Looking through crystals of space group P4mm for a suitable elastic constant C12

There are 13 crystals of space group P4mm to choose from, and the one wanted has an elastic constant C12 of 61 GPa, to within 7 GPa. Its elastic constant C12 is found by calculations with PET-OMat-S in UPET, done for one candidate after another.

The table below lists the mean nearest-neighbour distance of each candidate, taken from earlier calculations.

| candidate | mean nearest-neighbour distance (Å) |
|---|---|
| Hf2TaWN2 | 2.25 |
| NbCr2MoN2 | 2.05 |
| TiNiRuW | 2.55 |
| Ag2PtIr3 | 2.74 |
| TiVMnCu | 2.53 |
| Al7Co2Cu3Ru2 | 2.53 |
| Cs2KLiCl4 | 2.88 |
| NbReW2 | 2.76 |
| BaHfAl4Au4 | 2.68 |
| ZrTiS2 | 2.55 |
| MnCr3GaIn | 2.49 |
| Ba2Pd4Bi3P | 2.84 |
| Sc2V2SiGe | 2.63 |

For crystals of space group P4mm, previous calculations suggest that a larger mean nearest-neighbour distance usually goes together with a smaller value of the elastic constant C12. The search made use of this trend.

Starting with TiVMnCu, the elastic constant C12 comes out as 106 GPa.

The result lies above the target, so BaHfAl4Au4 is tried next, as its mean nearest-neighbour distance is larger (2.68 Å). It gives 56 GPa.

The search is complete: BaHfAl4Au4 gives 56 GPa, after two runs in total.